# Screening of carbon vacancies in crystals that contain carbon by defect formation energy

Among 11 carbon vacancies in crystals that contain carbon, the one with a defect formation energy of -1.104 eV, within 0.200 eV, is sought. The defect formation energy is calculated with PET-OMat-S in UPET for one candidate at a time. For each candidate, the maximum shift of a host atom obtained in earlier calculations is shown below.

| candidate | crystal structure | defect | max. shift of a host atom (Å) |
|---|---|---|---|
| Si2GeC | R3m | C vacancy (site 1 of 2), cell of 31 atoms | 0.852 |
| CrMo3C2N2 | P-6m2 | C vacancy, cell of 31 atoms | 0.062 |
| Si2Ge5C | P3m1 | C vacancy, cell of 31 atoms | 1.592 |
| ScInCS | P3m1 | C vacancy, cell of 35 atoms | 0.227 |
| Si5PbC6 | Cm | C vacancy (site 2 of 6), cell of 23 atoms | 0.464 |
| TiNbAlC | P-6m2 | C vacancy, cell of 31 atoms | 0.061 |
| Hf2InC | P6_3/mmc | C vacancy, cell of 31 atoms | 0.043 |
| WMoC2 | Pmm2 | C vacancy (next to 4 Mo and 2 W), cell of 31 atoms | 0.029 |
| Si6SnC | P-42m | C vacancy, cell of 31 atoms | 0.436 |
| Si4GeSnC4 | P3m1 | C vacancy (site 1 of 4), cell of 29 atoms | 1.331 |
| Si4SnC5 | P3m1 | C vacancy (site 4 of 5), cell of 29 atoms | 0.050 |

In earlier results for carbon vacancies in crystals that contain carbon, the defect formation energy is mostly lower when the maximum shift of a host atom is larger. The selection of candidates is based on this.

The calculation of the C vacancy in Si2GeC is carried out first and gives 1.416 eV. The last result exceeds the target. A candidate with a larger maximum shift of a host atom is therefore calculated: the C vacancy in Si2Ge5C (1.592 Å), which yields -1.598 eV. Drawing a straight line through the last two points, the target should sit near a maximum shift of a host atom of 1.471 Å. The C vacancy in Si4GeSnC4 is nearest among those left, with 1.331 Å, and comes out at -1.125 eV. This crystal is therefore accepted as the one looked for, and the search is concluded.